For Al4SbAsP2 (Pmm2), we search for the strain along [001] under uniaxial stress that gives a band gap of 1.57 eV within 0.01 eV. The calculations use PBE0@PBE in GPAW. For the structures, we rely on a prior relaxation with PBEsol. Calculations are possible at -1.5, 0, +1.5 and +3 % and at no intermediate or further settings.

We start at 0 % and obtain 1.76 eV. The value is too high. With only one run we cannot tell the direction, so we try −1.5 % as well and obtain 1.86 eV. From a linear estimate through the last two runs, the target lies at about +2.8 %. The closest setting we can use is +3 %, which gives 1.57 eV. The result meets the target within the tolerance, and the search stops after three runs.

For reference, the table below collects every run from the preceding paragraphs in chronological order.

| strain (%) | band gap (eV) |
|---|---|
| 0 | 1.76 |
| −1.5 | 1.86 |
| 3 | 1.57 |